The target is a band gap of 2.7 eV, within 0.1 eV, among 10 crystals that contain aluminium. Each candidate's band gap is calculated in turn with HSE03 in VASP. The geometries come from a prior relaxation with PBEsol. Below is the mean atomic mass of each candidate, which is already known.

<table>
<tr><th>candidate</th><th>mean atomic mass (u)</th></tr>
<tr><td>Al3GaIn2P6 (P31m)</td><td>47.18</td></tr>
<tr><td>AlP (zinc blende)</td><td>28.98</td></tr>
<tr><td>Sc3AlO6 (R3)</td><td>25.78</td></tr>
<tr><td>YAl2GaN4 (Pmmm)</td><td>33.58</td></tr>
<tr><td>La2ScAlO6 (P4/mmm)</td><td>44.58</td></tr>
<tr><td>AlIn2P3 (Cc)</td><td>58.26</td></tr>
<tr><td>AlB3As4 (P-43m)</td><td>44.89</td></tr>
<tr><td>Cs2NaAlH6 (Fm-3m)</td><td>32.18</td></tr>
<tr><td>AlCuS2 (I-42d)</td><td>38.66</td></tr>
<tr><td>Al2SbP (P-4m2)</td><td>51.67</td></tr>
</table>

The choice of candidates rests on earlier results for crystals that contain aluminium: those with a higher mean atomic mass mostly have a smaller band gap.

1. Cs2NaAlH6 comes first. The calculation gives 3.1 eV.
2. The value is too high, so a higher mean atomic mass is needed. YAl2GaN4, at 33.58 u, gives 2.7 eV.

This crystal is the one being sought, so the search ends after two runs.